## A crystal with a chosen electron affinity among films that contain iodine

Which of 11 films that contain iodine has an electron affinity of 4.0 eV, within 0.1 eV? We calculate the electron affinity for one candidate at a time, using PBEsol in Quantum ESPRESSO.

For each candidate, the mean nearest-neighbour distance is already known from earlier calculations. The table shows these values.

| candidate | crystal structure | film | mean nearest-neighbour distance (Å) |
|---|---|---|---|
| BaSrPI(11-20) | R3m | 6.9 Å | 3.0347 |
| Cd2P3I(001) | C2/c | 7.4 Å | 2.4592 |
| KMgNiIO6(11-20) | P312 | 5.2 Å | 1.9535 |
| Cs2KI3(001) | – | 10 Å, Cs at the surface | 3.5025 |
| Cs2IF(100) | P4/mbm | 13.1 Å | 3.0448 |
| Cd2PI(11-20) | R3m | 4.3 Å | 2.5386 |
| CaICl(111) | – | 8 Å, I at the surface | 2.9625 |
| CsBaI3(010) | Pnma | 10.5 Å | 3.4129 |
| Cu5I2Cl3(110) | – | 9 Å, I at the surface | 2.3081 |
| CaHgI2F2(11-20) | R-3m | 5.9 Å | 2.4036 |
| PbI2(001) | rutile | 4.7 Å | 2.9562 |

For films that contain iodine, earlier results show that the mean nearest-neighbour distance and the electron affinity mostly move in opposite ways. So a larger mean nearest-neighbour distance points to a smaller electron affinity. I chose candidates with this in mind. Our first candidate is KMgNiIO6(11-20), with a calculated electron affinity of 5.7 eV. That value is too high. We move to a larger mean nearest-neighbour distance and take Cd2PI(11-20), whose mean nearest-neighbour distance is 2.5386 Å. The result is 3.5 eV. We draw a straight line through the last two results. It meets the target at a mean nearest-neighbour distance of about 2.4056 Å. The nearest remaining crystal is CaHgI2F2(11-20) (2.4036 Å). Its result is 4.0 eV. It meets the target within the tolerance. The search needed three runs to find this crystal.